Dependence of the density of states near the Fermi level of Ta3AlC2 (P6_3/mmc) on the biaxial strain in the (0001) plane and choice of a working point

We look for the biaxial strain in the (0001) plane that brings the density of states near the Fermi level of Ta3AlC2 (P6_3/mmc) to 0.22 states/eV per atom within 0.01 states/eV per atom, calculating with LAK in VASP. All calculations start from structures that were relaxed earlier with r2SCAN. The possible settings for a run are limited to 0, +1.2, +2.4 and +3.6 %, so the answer has to be found among these values.

Run 1 is made at 0 %. It gives 0.16 states/eV per atom. At the outer end of the range, the first run fell short of the target. This leaves one direction open, and the protocol continues with +1.2 %. The value obtained there is 0.19 states/eV per atom. A straight line through the last two runs reaches the target at about +2.4 %. The nearest available setting is +2.4 %, which gives 0.22 states/eV per atom. The deviation from the target is now within the tolerance. The search therefore ends after three runs.